At which shear strain between [110] and [001] does the mean nearest-neighbour distance of Ni (fcc) come to 2.4609 Å, within 0.0010 Å? We answer this with PBE calculations in SIESTA. We can run the calculation at 0, +0.75, +1.5 and +2.25 %, and at no other setting.

A run at 0 % comes first. It returns 2.4809 Å. An extreme setting was tried first. The value there is too high. Only one direction is left open. Setting +1.5 % is run next. It yields 2.4680 Å. Draw a straight line through the last two points. It meets the target near +2.33 %. At +2.25 %, the closest setting, we get 2.4615 Å. This is within the tolerance. The search ends.